The task is to find which of 11 films with (110) faces has a work function of 4.315 eV, within 0.030 eV. The work function is calculated for one candidate at a time, with r2SCAN in GPAW 26.7.0. For reference, the table lists the mean nearest-neighbour distance of each candidate, taken from earlier calculations.

```
candidate     crystal structure    film  mean nearest-neighbour distance (Å)
Ti2AlCu(110)               Pmmm   6.9 Å                               2.6600
GaFe(110)             CsCl type  10.2 Å                               2.5512
Ag5Au4(110)              I4/mmm  12.2 Å                               2.8862
TaP(110)                 I4_1md   4.7 Å                               2.4839
In2Ge(110)         antifluorite   7.2 Å                               2.9099
FeSi(110)             CsCl type   5.8 Å                               2.3588
CdO(110)              rock salt   8.3 Å                               2.2862
AlCuRu(110)        half-Heusler   7.9 Å                               2.4386
ZnRu2Ge(110)             P4/mmm   6.3 Å                               2.5418
Li(110)                     bcc  14.6 Å                               2.9494
NiRu(110)                P4/mmm   9.0 Å                               2.5062
```

Among films with (110) faces, a larger mean nearest-neighbour distance has mostly gone together with a smaller work function in earlier results. This trend, which we apply only within films with (110) faces, guides our choice.

Li(110) is calculated first, and its work function is 3.201 eV. The value is too low. A smaller mean nearest-neighbour distance should help, so we take AlCuRu(110), whose mean nearest-neighbour distance is 2.4386 Å, and obtain 4.423 eV. Drawing a straight line through the last two results, we expect the target near a mean nearest-neighbour distance of 2.4837 Å. The closest remaining candidate is TaP(110) (2.4839 Å), which yields 4.611 eV. Contrary to the rule of thumb, TaP(110) takes us further from the target. The mean nearest-neighbour distance evidently does not decide everything, and we go on from here. Since the result is above the target, we turn to a crystal with a larger mean nearest-neighbour distance, namely Ti2AlCu(110) (2.6600 Å). It gives 4.325 eV. This is the crystal we were looking for, so the search ends here after four runs.